The aim was to find the strain along [100] under uniaxial stress for which PdPt3 (Cmmm) has a uniaxial stress of 1.77 GPa, to a tolerance of 0.20 GPa. Calculations were carried out with PBEsol in VASP 6.6.1. Runs are available at -1, -0.5, +0.5 and +1 % and at no other settings.

We began at -1 %, which yielded -2.22 GPa.

The next setting, -0.5 %, was selected on physical grounds: the value so far was too low, and more stretching needs more tensile stress. This run gave -1.04 GPa.

From a linear estimate through the last two runs, the target should be reached at roughly +0.69 %. At +0.5 %, the closest accessible setting, the value was 0.90 GPa.

A linear estimate based on the last two runs places the target near +0.95 %. We therefore calculated at +1 %, the closest available setting, and obtained 1.66 GPa.

With 1.66 GPa at +1 %, the target was met. In total, four runs were required.